The question here is which thickness of a film with (110) faces gives Hf5CN4 (I4/m) a mean nearest-neighbour distance of 2.146 Å, within 0.004 Å. It is answered by a series of PBE calculations in Quantum ESPRESSO. Calculations are available only at the settings 5.1, 10.2, 15.3 and 20.4 Å.

Starting at 15.3 Å, the calculation produces 2.206 Å.

The first result exceeds the target. To learn which way the value changes, a second run is made at 20.4 Å, and it yields 2.220 Å.

The change went the wrong way. A calculation on the other side, at 10.2 Å, yields 2.180 Å.

The last run came closer but fell short, so the setting is moved further, to 5.1 Å. This gives 2.148 Å.

This meets the target of 2.146 Å within the tolerance, and the search concludes after four runs.

The table below lists all runs described above, in the order in which they were carried out.

```
thickness (Å)  mean nearest-neighbour distance (Å)
15.3                                         2.206
20.4                                         2.220
10.2                                         2.180
5.1                                          2.148
```